Here we search 12 crystals that contain gold for a minimum optical phonon frequency of 70.8 cm⁻¹, allowing 3.0 cm⁻¹. The calculations use PBEsol in VASP 6.6.1 and treat one candidate at a time.

Before starting, it helps to recall the volume per atom of the candidates, known from earlier calculations:

```
candidate,structure,volume per atom (Å³)
Zn3Au,P-6m2,15.0
AuPd2,CdI2 type,15.4
InAuO2,R-3m,14.7
Zr2Au,I4/mmm,20.5
Ga2Au,antifluorite,18.8
Ag3Au,Cu3Au type,16.7
Au3Sn,Cu3Au type,18.5
MgScAu2,Heusler,18.0
MnNiAuGe,F-43m,14.1
TaAu3Te2Se2,Cmm2,28.3
InAu2Sb,Pmmn,22.4
Li2AuAsTe4,P-42m,29.5
```

In earlier results for crystals that contain gold, crystals whose volume per atom is larger mostly have a minimum optical phonon frequency that is lower. This gives us a reasonable order in which to try the candidates.

The first candidate is MnNiAuGe, and its minimum optical phonon frequency comes out as 79.0 cm⁻¹. This is too high, so we turn to a crystal with a larger volume per atom: AuPd2, whose volume per atom is 15.4 Å³. It gives 69.8 cm⁻¹. Since this falls within the tolerance, this crystal is the answer, found after two runs.